The question was which of 14 crystals that contain oxygen has a density of 4.644 g/cm³, within 0.200 g/cm³. I calculated the density one candidate at a time with SevenNet-0 in SevenNet. Here are the known values of the mean atomic mass for all the candidates.

| candidate | structure | mean atomic mass (u) |
|---|---|---|
| GaBi3O6 | R3 | 79.3 |
| SrLaTiAlO6 | F-43m | 39.7 |
| Y2HfO5 | Cmcm | 54.5 |
| LaSO | Cmce | 62.3 |
| CdPdO2 | Pmna | 62.7 |
| W3MoO12 | Pmm2 | 52.5 |
| YNbO4 | Imm2 | 41.0 |
| Na2PBrO8 | P3 | 23.7 |
| AlGaIn2O6 | R3 | 42.2 |
| Li2NbBiO6 | R-3 | 41.2 |
| MgZn3CdO5 | Cm | 41.3 |
| BaSrTi2O6 | Pmm2 | 41.7 |
| Zr3SnO8 | I-42m | 43.4 |
| Ca2ZrTiO6 | P4/mmm | 31.5 |

Among crystals that contain oxygen, a higher mean atomic mass has mostly gone with a higher density in earlier results. That steered which candidate I picked next.

1. Starting with AlGaIn2O6, I got a density of 6.241 g/cm³.
2. That is too high, so the next candidate needed a lower mean atomic mass: Ca2ZrTiO6, with 31.5 u. It gave 4.001 g/cm³.
3. A straight line through the last two results puts the target at a mean atomic mass of about 34.6 u. Of the candidates left, SrLaTiAlO6 comes nearest (39.7 u), and it gave 5.667 g/cm³.

Unfortunately, the search ended without finding it. What the results and the search rule point to is a mean atomic mass between 31.5 u and 39.7 u, and there is no untested candidate left in that range. The closest value was that of Ca2ZrTiO6, at 4.001 g/cm³.